# Selecting from crystals that contain tellurium by minimum direct gap

Using LDA in GPAW 26.7.0, we calculate the minimum direct gap of one candidate after another from 9 crystals that contain tellurium until one comes within 0.04 eV of 0.64 eV. All structures had first been relaxed with r2SCAN, and the calculations were then done on them. The mean atomic mass of each candidate is known already. The values are these:

\begin{tabular}{lrr}
\hline
candidate & structure & mean atomic mass (u) \\
\hline
Mg2TeS & R-3m & 52.1 \\
Mg3Cd3Te4S2 & Pm & 82.1 \\
AlGaCdTe4 & I-4 & 102.8 \\
ZnCdTe2 & Cm & 108.2 \\
Ge4Sn3Te6Se & Cm & 106.5 \\
SnPb2Te2Se & P-3m1 & 144.5 \\
Pb2TeSe & Pm & 155.2 \\
SrCaTe2 & P4/mmm & 95.7 \\
Cd3Te2Se & Imm2 & 111.9 \\
\hline
\end{tabular}

Earlier results for crystals that contain tellurium show that those with a higher mean atomic mass mostly have a smaller minimum direct gap. This guides the choice of the next candidate.

1. The search begins with Cd3Te2Se, for which the calculation gives 0.25 eV.
2. That is too low, so the next candidate is a crystal with a lower mean atomic mass: Mg3Cd3Te4S2, whose mean atomic mass is 82.1 u. It gives 0.63 eV.

This meets the target: Mg3Cd3Te4S2 gives 0.63 eV, found after two runs.